Among 14 sheets that contain phosphorus, I am looking for one with a band gap of 2.274 eV, within 0.090 eV. I calculate the band gap one candidate at a time with PBE+D3(BJ) in GPAW. The table below gives the mean nearest-neighbour distance of each candidate, as known from earlier calculations.

```
candidate           form  mean nearest-neighbour distance (Å)
In2PBr      single layer                                2.664
V2AsPS6         2 layers                                2.234
AuAsP2Se7       2 layers                                2.251
InP             2 layers                                2.678
ZnCdP2S6    single layer                                2.163
PtPBr       single layer                                2.484
VPBr            4 layers                                2.421
Be2PI       single layer                                2.177
ScNbP2Br2       2 layers                                2.509
Zn2PI           4 layers                                2.405
Ta2BiPS4O4  single layer                                2.068
B4PN3           5 layers                                1.512
ZnAl2P2I2   single layer                                2.411
ZrHfP2Cl2       2 layers                                2.563
```

For sheets that contain phosphorus, the band gap is mostly smaller where the mean nearest-neighbour distance is larger, according to earlier results. This guided my choice. I started with ZnAl2P2I2. Its band gap comes out as 1.522 eV. The value is too low. So the next pick is ZnCdP2S6, whose mean nearest-neighbour distance is smaller, at 2.163 Å. It gives 2.181 eV. Since the result is too low, I moved to Ta2BiPS4O4, whose mean nearest-neighbour distance is smaller at 2.068 Å. The result is 2.333 eV. With this result, I have found the crystal I was looking for, after three runs.